For NaS (P6_3/mmc), the question was at which biaxial strain in the (11-20) plane its effective electron mass would equal 0.49 mₑ, to within 0.01 mₑ. Runs with PBEsol in VASP were made to answer it. Only the settings -3, -1.5, 0, +1.5 and +3 % were available for the runs.

The first run, at +1.5 %, gave 0.46 mₑ.

Too low a value had been obtained, and with only one run the direction was unclear. At 0 %, the second run gave 0.49 mₑ.

At 0 % the result, 0.49 mₑ, met the target, so no further runs were needed beyond these two runs.